The aim here is to find the biaxial strain in the (001) plane at which In2SeS (Pmn2_1) has a volume per atom of 28.04 Å³, within 0.08 Å³, using PBE calculations in VASP. No intermediate settings are available, as runs are limited to -1.6, -0.8, 0, +0.8 and +1.6 %.

A first calculation at 0 % returns 27.65 Å³. Because stretching a crystal usually gives it more volume and the current value is too low, the workflow selects +1.6 % as the next setting. It returns 28.44 Å³.

A linear estimate from the last two results puts the target at roughly +0.79 %, so the next run is at +0.8 %. It gives 28.05 Å³. As this falls within the tolerance, the search is complete after three runs.